### Strain along [0001] under uniaxial stress and the density of GaAgO2 (R-3m)

The aim is to find the strain along [0001] under uniaxial stress at which the density of GaAgO2 (R-3m) reaches 7.13 g/cm³, within 0.01 g/cm³. This is determined by calculations with HSE06 in VASP. Results may be obtained at -0.8, 0, +0.8 and +1.6 %, but not at intermediate or other settings.

The initial run is made at 0 % and gives 7.20 g/cm³.
At this stage the result was too high. It is known that stretching a crystal usually lowers its density. Accordingly, the search moved to +1.6 %, where the calculated value was 7.13 g/cm³.
This satisfies the tolerance. In total the search comprised two runs.